There are 11 films that contain phosphorus to choose from, and the one wanted has an electron affinity of 4.9 eV, to within 0.1 eV. Its electron affinity is found by calculations with PBEsol+D3 in GPAW, done for one candidate after another. Before these calculations, the crystal structures were relaxed with PBE, which is another method. The band gap of each candidate is already known from earlier calculations and is listed in the table below.

| candidate | crystal structure | film | band gap (eV) |
|---|---|---|---|
| Al5Ga5As6P4(11-20) | – | 10 Å, P at the surface | 0.791 |
| AlIn2AsP2(11-20) | P3m1 | 4.2 Å | 1.902 |
| In3AsP2(100) | I-4m2 | 8.5 Å | 1.061 |
| Al3Ga3Sb3As2P(10-10) | P31m | 18.8 Å | 0.477 |
| Al2PN(11-20) | P3m1 | 7.0 Å | 1.472 |
| In2AsP(11-20) | R3m | 10.7 Å | 0.752 |
| GaIn2AsP2(010) | Imm2 | 8.3 Å | 0.919 |
| Ga3Sb2P(100) | I-4m2 | 4.2 Å | 0.586 |
| GaAlP2(100) | P-4m2 | 9.7 Å | 0.958 |
| Ga2PN(11-20) | P3m1 | 7.1 Å | 1.032 |
| AlGa3As2P2(010) | Cm | 6.0 Å | 0.392 |

Among films that contain phosphorus, the electron affinity has mostly been found to decrease as the band gap becomes larger in earlier results, so this helped decide which candidate to try next. The first calculation is for In2AsP(11-20) and gives 4.3 eV. This is too low, so the next candidate has a smaller band gap: AlGa3As2P2(010), with 0.392 eV. It gives 4.9 eV. This result is close enough to the target of 4.9 eV, so the search ends with this crystal after two runs.